### Finding the biaxial strain in the (100) plane at which Sc3Ga2N5 (C2/m) reaches a target mean nearest-neighbour distance

The goal is to find the biaxial strain in the (100) plane that brings the mean nearest-neighbour distance of Sc3Ga2N5 (C2/m) to 2.125 Å, with a tolerance of 0.001 Å. Each run is a PET-OMAD-S+D3(BJ) calculation in UPET 0.3.1. You can only run the calculation at the following settings: -2.25, -1.5, -0.75 and 0 %.

The calculation at 0 % comes out at 2.132 Å.
So far the value is too high. Since stretching a crystal usually moves its atoms apart, the next run uses -0.75 %, which gives 2.128 Å.
Drawing a straight line through the last two results, we expect the target at about -1.31 %. We run at the closest available setting, -1.5 %, and get 2.123 Å.
None of the available settings works. The results for the neighbouring settings -1.5 % and -0.75 % lie on either side of 2.125 Å, each outside the tolerance. The best we can offer is -1.5 %, at 2.123 Å. A straight line between the two results gives about -1.20 % for the target.